Which biaxial strain in the (0001) plane brings the volume per atom of MgBr2 (CdI2 type) to 26.12 Å³, within 0.04 Å³? PBE+D3(BJ) calculations in VASP are made at several settings to find out. The available settings are limited to -1, -0.5, 0, +0.5 and +1 %.

The first run, at 0 %, gives 26.30 Å³. It is known that stretching a crystal usually gives it more volume. The value so far being too high, -1 % was chosen next and gave 25.93 Å³. By a straight line through the two latest values, the target lies at about -0.49 %. At -0.5 %, the nearest setting, the result is 26.12 Å³. This meets the target of 26.12 Å³ within the tolerance, and the search stops after three runs.

The complete sequence of runs is given in the following table.

| strain (%) | volume per atom (Å³) |
|---|---|
| 0 | 26.30 |
| -1 | 25.93 |
| -0.5 | 26.12 |